### The maximum zone-centre phonon frequency without LO shift of ZnSe (zinc blende) as a function of the biaxial strain in the (110) plane

Using PBEsol in VASP, we seek the biaxial strain in the (110) plane for which the maximum zone-centre phonon frequency without LO shift of ZnSe (zinc blende) comes to 215 cm⁻¹, allowing a tolerance of 1 cm⁻¹. Only the settings -2.25, -1.5, -0.75 and 0 % were available for the calculations, and any answer must be drawn from them.

The search opens with a run at -1.5 %, which gives 219 cm⁻¹. The value is too high. Because one run cannot indicate the direction, a second one at -0.75 % is needed, and it gives 215 cm⁻¹. At -0.75 %, the value of 215 cm⁻¹ satisfies the target of 215 cm⁻¹, which completes the search in two runs.